Which of 11 crystals of space group C2 that contain oxygen has a minimum direct gap of 7.1 eV, within 0.1 eV? Each candidate is calculated in turn. The calculations use r2SCAN in GPAW 26.7.0. The structures used here come from an earlier relaxation with PBE.

The mean atomic mass needs no calculation here. The known values are listed below.

\begin{tabular}{lr}
\hline
candidate & mean atomic mass (u) \\
\hline
Si3SnO8 & 28 \\
SnCO4 & 32 \\
LiScAs2O7 & 29 \\
Au2AsPO8 & 52 \\
GeCO4 & 25 \\
SiCO4 & 17 \\
Si2GeO6 & 25 \\
SiO2 & 20 \\
KLiTaNbO6 & 42 \\
LiTaNbAgO6 & 48 \\
Li2HfMoO6 & 38 \\
\hline
\end{tabular}

Among crystals of space group C2 that contain oxygen, a higher mean atomic mass mostly goes with a smaller minimum direct gap. Earlier results show this. The choice of candidate follows from it. A first calculation for LiScAs2O7 gives 4.3 eV. This lies below the target. The search moves to a lower mean atomic mass. The candidate is SiCO4 (17 u), and it gives 7.0 eV. This is the crystal sought. The search is complete.